Among 12 crystals of three elements, we look for a Debye temperature of 221.12 K. Anything within 20.00 K will do. The Debye temperature comes from PET-OMat-S calculations in UPET, done for one candidate after another.

Before we start, here is the mean nearest-neighbour distance of each candidate, taken from earlier calculations.

| candidate | mean nearest-neighbour distance (Å) |
|---|---|
| TaW2Mo (P4/mmm) | 2.7786 |
| LuTlTe2 (R-3m) | 3.1638 |
| CsLaS2 (R-3m) | 3.0875 |
| CoNiCu2 (P3m1) | 2.4824 |
| GaIn3Sb4 (Cm) | 2.7860 |
| Ta3MoN2 (P3m1) | 2.1675 |
| NdIrGe3 (I4mm) | 2.5925 |
| Si4GeC5 (P3m1) | 1.9031 |
| Hf2SiGe (Pmc2_1) | 2.6332 |
| Ta2NbCo9 (P-3m1) | 2.5721 |
| YCoO3 (cubic perovskite) | 2.0161 |
| In2SbP (P-4m2) | 2.6845 |

Among crystals of three elements, a larger mean nearest-neighbour distance mostly goes with a lower Debye temperature. This guides our choice.

Our first calculation is for Ta3MoN2. It gives 307.90 K. Since the value exceeds the target, the next candidate should have a larger mean nearest-neighbour distance. This is CoNiCu2, at 2.4824 Å, which yields 400.72 K. The value for CoNiCu2 went the wrong way. A rule of thumb is only a tendency. Clearly the mean nearest-neighbour distance is not the whole story. We keep searching. Since the value exceeds the target, the next candidate should have a larger mean nearest-neighbour distance. This is TaW2Mo, at 2.7786 Å, which yields 321.35 K. A linear estimate from the last two results points to a mean nearest-neighbour distance near 3.1526 Å. The closest remaining candidate is LuTlTe2, with 3.1638 Å. Its result is 157.72 K. A linear estimate gives a mean nearest-neighbour distance of about 3.0146 Å. We choose CsLaS2, whose mean nearest-neighbour distance of 3.0875 Å is the closest remaining. The calculation gives 223.33 K. That is our crystal. In total we made five runs.